Among 8 crystals that contain nitrogen, one with a band gap of 4.2 eV, within 0.1 eV, is sought. Each candidate gets a separate RPBE+D3 calculation in VASP. Known mean atomic masses of the candidates:

\begin{tabular}{lrr}
\hline
candidate & structure & mean atomic mass (u) \\
\hline
InAlN2 & Pmn2\_1 & 42.45 \\
ZnSiN2 & P-6m2 & 30.37 \\
ZnSnN2 & P-6m2 & 53.03 \\
ZnGeN2 & P-6m2 & 41.51 \\
InN & zinc blende & 64.41 \\
GaN & zinc blende & 41.87 \\
AlN & wurtzite & 20.49 \\
InB3N4 & P-43m & 25.41 \\
\hline
\end{tabular}

In earlier results for crystals that contain nitrogen, those with a higher mean atomic mass mostly have a smaller band gap. The choice of candidate follows this trend.

The first run, on ZnSiN2, yields 0.0 eV. Too low, so the search moves to a lower mean atomic mass and takes AlN (20.49 u), which yields 4.2 eV. This crystal is the one sought, and the search ends.